We search 8 films with (110) faces for an ionisation energy of 7.65 eV, with a tolerance of 0.10 eV, calculating one candidate at a time with PW91 in GPAW. Each crystal structure was first relaxed with PBEsol, and the calculations were then performed on the relaxed structures. The table below lists the band gap of every candidate, taken from earlier calculations.

| candidate | crystal structure | film | band gap (eV) |
|---|---|---|---|
| InAlSb2(110) | I-42d | 9.0 Å | 0.8 |
| Be3Te2S(110) | – | 12 Å, S at the surface | 1.6 |
| HfTiO4(110) | I4_1md | 7.1 Å | 2.5 |
| In2PN(110) | – | 8 Å, N at the surface | 0.2 |
| BiVO4(110) | I4_1/amd | 5.2 Å | 3.1 |
| K3Sb(110) | Fm-3m | 11.9 Å | 0.4 |
| ScAlGaN3(110) | I4mm | 4.3 Å | 1.3 |
| Be3Te2Se(110) | – | 12 Å, Se at the surface | 1.7 |

For films with (110) faces, previous calculations suggest that the band gap and the ionisation energy tend to rise together. We choose the next candidate on that basis.

First, Be3Te2S(110) is calculated, giving an ionisation energy of 5.13 eV. To bring the value up, we pick a crystal with a larger band gap: BiVO4(110), at 3.1 eV. This gives 7.65 eV. As this falls within the tolerance, the search ends with this crystal, after two runs in total.